# Selecting a crystal from crystals that contain zinc by its formation energy

Among 8 crystals that contain zinc, we seek one whose formation energy equals -2.2958 eV/atom within 0.0700 eV/atom, evaluating the candidates one after another with SevenNet-l3i5 in SevenNet 0.13.0. The candidates and their mean nearest-neighbour distances, known from earlier calculations, are listed below.

| candidate | mean nearest-neighbour distance (Å) |
|---|---|
| ZnCdSeS (P3m1) | 2.4890 |
| Mg2Zn4CdSnO8 (P1) | 2.0283 |
| Mg3ZnF8 (Cmmm) | 2.0179 |
| Zn2AuPtGe2 (R-3m) | 2.6130 |
| Zn3Ge3P4F4 (Imm2) | 2.1088 |
| Mg5Zn2O7 (I4/mmm) | 2.1330 |
| ZnSiO3 (Pbcm) | 1.7016 |
| Zn5Te4S (R3m) | 2.5800 |

Among crystals that contain zinc, a larger mean nearest-neighbour distance has mostly gone with a higher formation energy in earlier results, which helped direct the search.

Starting with Mg3ZnF8, the calculated formation energy is -3.2690 eV/atom. To raise the result, we choose a crystal with a larger mean nearest-neighbour distance, Mg5Zn2O7 at 2.1330 Å, which gives -2.3043 eV/atom. The search thus ends with this crystal as the one that was sought.